The aim was to find the thickness of a film with (10-10) faces at which the electron affinity of AlN (wurtzite) reached 2.247 eV, within 0.010 eV. Each run was a PBE0@PBE calculation in GPAW. The structures used here had first been relaxed with PBEsol. No runs were possible at settings other than 5.4, 8.1, 10.8 and 13.5 Å.

At 5.4 Å, the first result was 2.469 eV. Because the first run had already used an extreme setting and its value was too high, the search could only move in one direction. The next run used 8.1 Å, which gave 2.406 eV. The last step went the right way but not far enough, so the next run was at 10.8 Å, further on. It gave 2.312 eV. The step had been in the right direction but too short. A run at 13.5 Å, further along, gave 2.253 eV. Since this lay within the tolerance, the search was complete.